Using r2SCAN in VASP, we look for the biaxial strain in the (001) plane at which the strain normal to the plane of YN (rock salt) comes to -0.60 %, with a tolerance of 0.08 %. Our runs are limited to the settings -1.6, -0.8, +0.8 and +1.6 %.

At +0.8 %, our first run yields -0.41 %. So far the result is too high. We know that a crystal that is stretched in a plane usually gets thinner across it. This points to +1.6 %, which yields -0.80 %. The target of -0.60 % lies between the results for +0.8 % and +1.6 %, two neighbouring settings, but neither result falls within the tolerance. The closest is +0.8 %, with -0.41 %. A straight line between the two results reaches the target at about +1.19 %.